Here the question is which of 14 crystals of space group Pm that contain carbon reaches a minimum optical phonon frequency of 55 cm⁻¹ within 3 cm⁻¹, answered by calculating one candidate at a time with MACE-MPA-0 in MACE. Listed below is the bulk modulus for each candidate, as known from earlier calculations.

| candidate | bulk modulus (GPa) |
|---|---|
| HfSi5C6 | 183 |
| Nb3WC2N2 | 337 |
| Ta2NbCN2 | 271 |
| Ti2V2CN | 236 |
| Si4Sn3C | 73 |
| Ti2Ta2CN | 214 |
| Ta4NbW3C4 | 293 |
| MnCrB7C | 281 |
| Zr2NbCN2 | 230 |
| Ta4NbMo3C4 | 270 |
| ZrTa2CN2 | 245 |
| Ti2Nb2CN | 216 |
| ZrNb3C2N2 | 291 |
| Hf2Ta3NbC6 | 342 |

Among crystals of space group Pm that contain carbon, a higher bulk modulus has mostly gone with a higher minimum optical phonon frequency in earlier results, and the choice of candidates follows this trend.

1. To begin, ZrNb3C2N2 is taken, giving a minimum optical phonon frequency of 119 cm⁻¹.
2. The value lies above the target. The search therefore moves to HfSi5C6, whose bulk modulus of 183 GPa is lower, and obtains 67 cm⁻¹.
3. Too high. A crystal with a lower bulk modulus is chosen, Si4Sn3C (73 GPa), and gives 57 cm⁻¹.

Because this result lies within the tolerance, this crystal is the one sought, identified after three runs.